## Tuning the volume per atom of Pb2SeS (R-3m) through the biaxial strain in the (10-10) plane

To find the biaxial strain in the (10-10) plane that gives Pb2SeS (R-3m) a volume per atom of 28.395 Å³ (within 0.060 Å³), I ran CP2K with PBE at several settings. Keep in mind that the settings are limited to -1.2, 0, +1.2 and +2.4 %.

I began with a run at 0 %. It came out at 28.824 Å³. So far the value is too high. Since stretching a crystal usually gives it more volume, the next setting should be −1.2 %. It gives 28.422 Å³. This lies within the tolerance of the target. The search took two runs.